Among 13 crystals that contain magnesium, we look for one with a band gap within 0.100 eV of 0.792 eV. Calculations with TPSS in VASP are run for one candidate at a time. The structures used here come from an earlier relaxation with LDA. Below, each candidate is listed with its mean atomic mass, which is known beforehand.

```
candidate,structure,mean atomic mass (u)
Mg3ZnO4,R-3m,25.3
Mg3ZnO4,P3m1,25.3
Mg4SnTe2S3,I4mm,56.7
Mg2CdHg2S5,I-4m2,72.2
MgPbS2,R3m,73.9
MgAl7,R-3m,26.6
MgZnO2,P-4m2,30.4
Mg3Cd4HgSe8,Pm,84.7
Mg2CdHg2Te5,I-4m2,120.0
Mg3ZnO4,Pm-3m,25.3
MgZnO2,R-3m,30.4
Mg2IBr3,P-6m2,69.2
Mg3ZnO4,P4/mmm,25.3
```

Among crystals that contain magnesium, a higher mean atomic mass mostly goes with a smaller band gap, according to earlier results. We use this to choose the next candidate. The first candidate is Mg2CdHg2S5, with a band gap of 1.171 eV. The result is above the target. We therefore turn to a crystal with a higher mean atomic mass, namely Mg3Cd4HgSe8 (84.7 u), and obtain 1.117 eV. This is too high, so the next candidate should have a higher mean atomic mass: Mg2CdHg2Te5, with 120.0 u. It gives 0.833 eV. No further crystals need to be checked, since this one is within the tolerance of the target.